This example searches 11 crystals of space group P3m1 for a mean nearest-neighbour distance of 2.736 Å, within 0.030 Å. Using VASP 6.6.1 with PBE, we calculate the candidates one by one. The mean atomic mass is already known for every candidate and is listed in the table below.

| candidate | mean atomic mass (u) |
|---|---|
| Zn2CdTe2Se | 96.2 |
| Zn2SnO3 | 49.6 |
| Ge2SnPb | 117.8 |
| La2YScO6 | 50.8 |
| Mg3CdO4 | 31.2 |
| YGaO3 | 41.3 |
| TaSi3Ge2C2 | 54.3 |
| Si3SnO8 | 27.6 |
| Ga3AsP2 | 57.7 |
| Ga6AsP5 | 54.0 |
| ZrSn3O8 | 47.9 |

Earlier results for crystals of space group P3m1 show that those with a higher mean atomic mass mostly have a larger mean nearest-neighbour distance, and this guides the choice of candidates. Our first choice is Zn2CdTe2Se, and its mean nearest-neighbour distance turns out to be 2.619 Å. That is too low, so the next candidate should have a higher mean atomic mass: Ge2SnPb, at 117.8 u. It gives 2.720 Å. With this result the search ends: this crystal is the one that was looked for.